Using VASP 6.6.1 with r2SCAN, candidates from 14 rubidium-doped crystals are calculated one by one until one has a change in volume per atom of 1.2 % within 0.2 %.

Listed below is the distance to the site's neighbours for each candidate, taken from earlier calculations.

| candidate | crystal structure | defect | mean distance to neighbours (Å) |
|---|---|---|---|
| BaPtP | P2_13 | Rb-doped, cell of 24 atoms | 3.684 |
| SrAu2O4 | I4_1/a | Rb-doped, cell of 28 atoms | 2.801 |
| KMgF3 | cubic perovskite | Rb-doped, cell of 35 atoms | 2.843 |
| BaO | NiAs type | Rb-doped, cell of 36 atoms | 2.920 |
| BaRh2 | cubic Laves | Rb-doped, cell of 24 atoms | 3.325 |
| KMgH3 | cubic perovskite | Rb-doped, cell of 40 atoms | 2.855 |
| CsCd4As3 | P4/mmm | Rb-doped, cell of 32 atoms | 4.184 |
| CaClF | P4/nmm | Rb-doped, cell of 24 atoms | 2.719 |
| KI | rock salt | Rb-doped, cell of 32 atoms | 3.621 |
| CsHSO4 | P2_1/c | Rb-doped, cell of 28 atoms | 3.238 |
| K2AuBr4 | P4/mmm | Rb-doped, cell of 28 atoms | 3.484 |
| KHF2 | I4/mcm | Rb-doped, cell of 32 atoms | 2.824 |
| K2SiF6 | Fm-3m | Rb-doped, cell of 36 atoms | 2.916 |
| CsCl | rock salt | Rb-doped, cell of 32 atoms | 3.402 |

The choice is guided by earlier results for rubidium-doped crystals: where the distance to the site's neighbours is larger, the change in volume per atom is mostly smaller.

Starting with Rb-doped BaO gives 0.5 %.

Below target, so the search moves to a smaller distance to the site's neighbours: Rb-doped SrAu2O4 at 2.801 Å gives 2.9 %.

From the last two results, a straight line points to a distance to the site's neighbours near 2.885 Å. Running Rb-doped KMgH3, at 2.855 Å, gives 1.1 %.

After three runs, Rb-doped KMgH3 gives 1.1 %, which meets the target of 1.2 %.